**Film height of GaIn5Te3Se3 (single layer) as a function of share of In replaced by Al**

The aim is to find the share of In replaced by Al at which GaIn5Te3Se3 (single layer) has a film height of 5.582 Å, within 0.020 Å. The film height is calculated with r2SCAN in VASP. The available settings are limited to 0, 20, 60, 80 and 100 %.

The search begins at 100 %, with a result of 5.203 Å.

The first run sat at the limit of the available settings and fell short of the target. The next run, with 80 %, gives 5.273 Å.

The value moved toward the target without reaching it. A run further on, at 60 %, gives 5.352 Å.

A straight line through the last two runs reaches the target at about 2 %. The nearest available setting is 0 %, which gives 5.587 Å.

With this result inside the tolerance, the search is complete after four runs.